This section determines, by PBE calculations in Quantum ESPRESSO, the thickness of a film with (001) faces that brings the surface energy of Nb (bcc) to 2.30 J/m² within 0.01 J/m². Calculations are available only at the following settings: 6.6, 11.6, 16.5 and 21.5 Å.

Run 1: at 11.6 Å, result 2.37 J/m².

Result above target, direction unknown. Second run at 21.5 Å: 2.30 J/m².

The result lies within the tolerance, so the search ends here.